# Tuning the lattice parameter c of ZnSnB4 (Pmmm) by pressure

Aim: find the pressure at which ZnSnB4 (Pmmm) has a lattice parameter c of 5.26 Å (tolerance 0.01 Å). Method: r2SCAN, run in VASP 6.6.1. Calculations are limited to the settings 0, 4, 8 and 16 GPa.

Began at 0 GPa and got 5.37 Å. As the value is too high and pressure usually shortens the lattice parameters, the search moves to 4 GPa. This gives 5.34 Å. Drawing a straight line through the last two points puts the target near 14.7 GPa. The closest setting on offer is 16 GPa. Result: 5.26 Å. This is close enough to 5.26 Å, so the search ends here, after three runs.